Task: among 13 crystals that contain gallium, find one with a minimum direct gap of 0.759 eV, within 0.070 eV. Each candidate is calculated in turn with r2SCAN in GPAW 26.7.0. Earlier calculations give the volume per atom of each candidate. The table lists them.

| candidate | structure | volume per atom (Å³) |
|---|---|---|
| NaGaS2 | I-42d | 22.93 |
| GaCd2AgS4 | Pmn2_1 | 23.54 |
| GaIn3H12 | R-3m | 15.60 |
| AlGa5As6 | P3m1 | 22.90 |
| Li2GaRhO4 | P-3m1 | 11.43 |
| GaCdS2Cl | P2/m | 23.10 |
| NaGaTe2 | I4/mcm | 29.02 |
| Ga3AsP2 | Imm2 | 21.29 |
| Mg2GaCuTe4 | I-42m | 30.43 |
| GaInAg2S4 | I-42m | 23.06 |
| GaTlSeS | R3m | 22.96 |
| GaIn3Te4 | I422 | 31.85 |
| GaInAsP | R3m | 24.31 |

For crystals that contain gallium, those with a larger volume per atom mostly have a smaller minimum direct gap. This guides the choice.

1. First candidate: GaTlSeS. Result: 1.280 eV.
2. This is too high, so we need a larger volume per atom. NaGaTe2 has 29.02 Å³. Its result is 0.685 eV.
3. The result is below the target. We pick a crystal with a smaller volume per atom. This is GaCd2AgS4, at 23.54 Å³. It gives 1.549 eV.
4. That is too high. So a crystal with a larger volume per atom is next: GaInAsP, with 24.31 Å³. It gives 0.750 eV.

GaInAsP gives 0.750 eV, within the tolerance. Done after four runs.